# Target elastic constant C33: candidates among crystals that contain silver

The aim is to find, among 13 crystals that contain silver, one with an elastic constant C33 of 197 GPa to within 10 GPa. Each candidate is calculated in turn with PET-OMAD-S in UPET. For each candidate, the formation energy is known from earlier calculations and is shown below.

| candidate | structure | formation energy (eV/atom) |
|---|---|---|
| CuAgHgSnS4 | I-4 | -0.2907 |
| AgSbSeS | R3m | -0.1835 |
| AgInTe2 | I-42d | -0.2100 |
| Li4AgCl5 | R-3m | -1.5737 |
| Li2AgAuSn2 | P-6m2 | -0.3580 |
| Ag4Au | R-3m | -0.0169 |
| AlAgS2 | I-42d | -0.7601 |
| AgW4 | I4/m | 0.4209 |
| AgMo | P4/nmm | 0.3936 |
| LiAg2 | CdI2 type | -0.1011 |
| AgPtRu3 | R3m | 0.2342 |
| Ag9Pd5 | P3m1 | 0.0039 |
| LaAgPb2 | P4/nmm | -0.3822 |

Earlier results for crystals that contain silver show that those with a higher formation energy mostly have a higher elastic constant C33. This guides the choice of candidates.

The first candidate is LiAg2, and its elastic constant C33 comes out as 122 GPa. This is too low, so the next candidate has a higher formation energy: AgPtRu3, with 0.2342 eV/atom. It gives 393 GPa. A straight line through the last two results puts the target at a formation energy of about -0.0083 eV/atom. Of the remaining candidates, Ag4Au comes nearest (-0.0169 eV/atom), and it gives 194 GPa. This is within the tolerance, so this crystal is the one sought.